The mean nearest-neighbour distance of 14 crystals that contain copper is to be calculated with PET-OMat-S in UPET, one candidate at a time, until one meets 2.347 Å within 0.020 Å. The following table collects the mean atomic mass, which is known in advance for all candidates.

```
candidate,structure,mean atomic mass (u)
Ni2CuPb,P3m1,97.0
Ni2Cu2Ir,R-3m,87.3
Cu2PbPN,P4/mmm,75.9
CsRb3CuIrC4,P3m1,69.3
Cu3Ag3Sn2,R-3m,94.0
InNiCu,P6_3/mmc,79.0
Al2CuAsS2,I-4m2,42.8
GaCu6Pt,P4/mmm,80.8
La2CuIrSb4,P-4m2,127.6
Cu2SeC2SN2,Pm,36.3
Fe2CoCu,I4/mmm,58.5
Cu2SiP2Cl2,Fmm2,41.1
Co4CuIrWMo,Pm,96.4
Al2CoCu3,R-3m,50.6
```

The choice of candidates was guided by earlier results for crystals that contain copper, in which a higher mean atomic mass mostly came with a larger mean nearest-neighbour distance.

We begin with Al2CoCu3, which gives 2.388 Å. The value exceeds the target, so the next candidate has a lower mean atomic mass. This is Al2CuAsS2, with 42.8 u, and it gives 2.343 Å. This crystal therefore meets the target of 2.347 Å, which completes the search after two runs.